## Finding the biaxial strain in the (0001) plane at which ZrWMo2N4 (P-3m1) reaches a chosen strain normal to the plane

Here the aim is to adjust the biaxial strain in the (0001) plane until the strain normal to the plane of ZrWMo2N4 (P-3m1) comes within 0.1 % of 1.3 %. Each run is a calculation with PBE in VASP. The available settings are limited to -2.4, -1.2, +1.2 and +2.4 %, and the answer must be sought among these.

To begin with, we try +1.2 %, and the result is -0.6 %.

The current value is too low. From physics we expect the following: a crystal that is stretched in a plane usually gets thinner across it. Following this, we continue with -2.4 % and obtain 1.3 %.

The result meets the target of 1.3 % within the tolerance, and no further runs are needed.